**Pressure as a means of setting the lattice parameter a of LiMg (CsCl type)**

This page records a search for the pressure that brings the lattice parameter a of LiMg (CsCl type) to 3.2944 Å (tolerance 0.0100 Å), using PET-OMAD-S as implemented in UPET. Only the following settings can be computed: 0, 1.5, 3 and 6 GPa.

The first run, at 0 GPa, gives 3.4084 Å. So far the value is too high. It is known that pressure usually shortens the lattice parameters. The search therefore continues with 1.5 GPa, and the result is 3.3477 Å. A straight line through the last two runs reaches the target at about 2.8 GPa. The nearest available setting, 3 GPa, gives 3.2975 Å. This result is close enough to the target, within the stated tolerance, and the search ends at this point.